### Screening crystals of space group Fd-3m for a target volume per atom

This search looks among 10 crystals of space group Fd-3m for one with a volume per atom of 26.42 Å³, within 0.50 Å³. Candidates are calculated one by one with r2SCAN in VASP.

The following table lists the candidates with their mean atomic mass, known beforehand.

```
candidate  mean atomic mass (u)
SnS2                       60.9
Ti2Sb2O7                   41.0
Y2Ti2O7                    35.0
Si3Sb4                     81.6
ZrHfH4                     45.6
Y2Si2O7                    31.5
NbVC2                      42.0
Ir                        192.2
Y2Zr2O7                    42.9
Y2Hf2O7                    58.8
```

Among crystals of space group Fd-3m, a higher mean atomic mass mostly goes with a larger volume per atom. This follows from earlier results and guides the search.

First, SnS2 is calculated. The result is 23.65 Å³. The value falls short of the target. Si3Sb4, whose mean atomic mass is higher at 81.6 u, is calculated next. It gives 26.25 Å³. This crystal meets the target. The search took two runs.